The question is which volume per atom brings the pressure of PbSe (CsCl type) to 0.7 GPa, within 0.2 GPa. Runs with PBE in the unnamed plane-wave code are used to find it. Each calculation must use one of the settings 24.281, 26.014, 26.556, 26.874, 27.069, 27.64 and 31.173 Å³. Settings outside this list are not available.

Starting at 26.014 Å³, the calculation returns 2.0 GPa. It is known that a smaller volume means a higher pressure. With the current value too high, this fixes the side on which the next setting lies. The run at 26.556 Å³ gave 0.8 GPa. The target of 0.7 GPa is met at 26.556 Å³, where the result is 0.8 GPa.